Matching a wanted mean nearest-neighbour distance across crystals of space group I4/mcm

The question here is which of 11 crystals of space group I4/mcm has a mean nearest-neighbour distance of 2.085 Å, within 0.040 Å. The mean nearest-neighbour distance is calculated for one candidate at a time with LDA in SIESTA 5.4.2.

Already known for every candidate, the mean atomic mass is given in the following table.

```
candidate  mean atomic mass (u)
RbInTe2                     114
SrSbNO2                      51
ZnPbSe2                     108
KInTe2                      102
In2Ni                        96
ScInO3                       42
SrBiNO2                      69
Al2Pt                        83
InTlTe2                     144
MgTiO3                       24
SrTiO3                       37
```

Earlier results for crystals of space group I4/mcm indicate that a higher mean atomic mass mostly goes with a larger mean nearest-neighbour distance, and the workflow uses this to choose among the candidates. Beginning with ZnPbSe2, the workflow obtains a mean nearest-neighbour distance of 2.668 Å. With the last result too high, ScInO3 is chosen next for its lower mean atomic mass of 42 u. Its calculation gives 2.090 Å. This crystal satisfies the target within the tolerance, which ends the search after two runs.